Which of 10 crystals of space group I-4m2 has a maximum zone-centre phonon frequency without LO shift of 339 cm⁻¹, within 7 cm⁻¹? We calculate the maximum zone-centre phonon frequency without LO shift for one candidate at a time with PBE in SIESTA. The table below lists the known mean atomic mass for every candidate.

| candidate | mean atomic mass (u) |
|---|---|
| Zn4CdS5 | 53.4 |
| Mg2HgTe2Se | 97.2 |
| Sc2GeSe4 | 68.3 |
| ZnPb2Se2S | 111.6 |
| Cd2HgTe3 | 134.7 |
| Cd2HgS3 | 86.9 |
| AlIn2As3 | 80.2 |
| Cd2HgSe3 | 110.4 |
| CdHg4Te5 | 155.3 |
| ZnCd2Se2S | 80.0 |

For crystals of space group I-4m2, earlier results indicate that the mean atomic mass and the maximum zone-centre phonon frequency without LO shift mostly move in opposite directions. The search therefore picks candidates by their mean atomic mass.

For the first candidate, ZnPb2Se2S, the calculation yields a maximum zone-centre phonon frequency without LO shift of 230 cm⁻¹. This is too low, so the next candidate has a lower mean atomic mass: Sc2GeSe4, at 68.3 u. It gives 242 cm⁻¹. To bring the result up toward the target, we choose a lower mean atomic mass: Zn4CdS5 with 53.4 u, giving 335 cm⁻¹. This crystal matches the target of 339 cm⁻¹, so no further candidate is needed.